Among 11 crystals of four elements, we seek one with a minimum direct gap of 0.693 eV within 0.070 eV. The minimum direct gap is calculated for one candidate at a time with PBE in CP2K 2026.2. All calculations were performed on structures previously relaxed at the r2SCAN+rVV10 level. The candidates and their known mean atomic mass are listed as follows.

```
candidate          mean atomic mass (u)
HfGeSn2O8 (Pmm2)                  51.38
GeBiSb3Te7 (P3m1)                128.34
TaPb2BiO6 (Pmm2)                  90.03
HfTa2GeO8 (Pmm2)                  61.75
PtSn2Se3S3 (Cm)                   85.07
Sr2TaBiO6 (Pmm2)                  66.12
Bi4Sb2Te8S (C2/m)                142.15
HfTi2GeS8 (Pmm2)                  50.28
SiPbTeC (R3m)                     93.72
HfSi2GeO8 (Pmm2)                  36.27
GeBiSb3S7 (P3m1)                  72.61
```

Among crystals of four elements, previous calculations indicate that a higher mean atomic mass generally accompanies a smaller minimum direct gap, and the selection is made accordingly.

The initial candidate, HfTa2GeO8, returns a minimum direct gap of 1.363 eV.

This result is too high, so a crystal with a higher mean atomic mass is chosen next: PtSn2Se3S3, with a mean atomic mass of 85.07 u. It gives 1.229 eV.

The value lies above the target. The next candidate, SiPbTeC, has a higher mean atomic mass of 93.72 u and gives 0.646 eV.

With this result, the desired crystal has been found after three runs in total.